### Which of the crystals of space group C2/m that contain selenium has the band gap I am after

Question for this entry: which of the 8 crystals of space group C2/m that contain selenium reaches a band gap of 0.472 eV (within 0.030 eV)? Each candidate gets its own LAK calculation in VASP. Geometries: relaxed earlier with rev-vdW-DF2, then kept fixed for these calculations. Known beforehand for all candidates: the mean atomic mass, as follows.

| candidate | mean atomic mass (u) |
|---|---|
| PtSn3Se8 | 98.58 |
| NiAsSe3 | 74.11 |
| PtSnSe3S | 97.13 |
| WSn2Se6 | 99.45 |
| TiSn2Se6 | 84.35 |
| ZrSn2Se6 | 89.16 |
| CrAsSe3 | 72.77 |
| TiPtSe3S | 85.32 |

Earlier results for crystals of space group C2/m that contain selenium show that those with a higher mean atomic mass mostly have a larger band gap. I use this to choose the next candidate.

I started with CrAsSe3 and got 0.000 eV.

The result is below the target, so I picked ZrSn2Se6, with a higher mean atomic mass of 89.16 u. Result: 0.456 eV.

Good enough: this crystal meets the target, and it took two runs.